For Li2ZrN2 (P-3m1), I need the biaxial strain in the (0001) plane that brings the mean nearest-neighbour distance to 2.0850 Å, within 0.0030 Å. The runs use LDA in VASP 6.6.1. Runs are possible at -1.6, -0.8, 0, +0.8 and +1.6 % only.

Starting point 0 %. Result: 2.0898 Å. The value so far is too high. Since stretching a crystal usually moves its atoms apart, I moved to -1.6 %, which gave 2.0643 Å.

The target sits between the results at -1.6 % and 0 %. So I run -0.8 %. Result: 2.0770 Å. There is no setting to report. The target sits between the results for the adjacent settings -0.8 % and 0 %, and neither is close enough. Of the two, 0 % is closer (2.0898 Å). On a straight line between them, 2.0850 Å corresponds to about -0.30 %.